To find the biaxial strain in the (010) plane that brings the volume per atom of Zr2Hf2CN3 (Imm2) to 12.205 Å³ (tolerance 0.040 Å³), we ran a series of PET-OMAD-S calculations in UPET 0.3.1. Within this study, runs can be made at -2, -1, 0, +1 and +2 % and at no other setting.

We started at +1 %, which gives 11.991 Å³.

At this stage the result was too low. It is known that stretching a crystal usually gives it more volume, so +2 % was chosen next, giving 12.186 Å³.

Since this result is within the tolerance, no further runs were needed. In total, the search took two runs.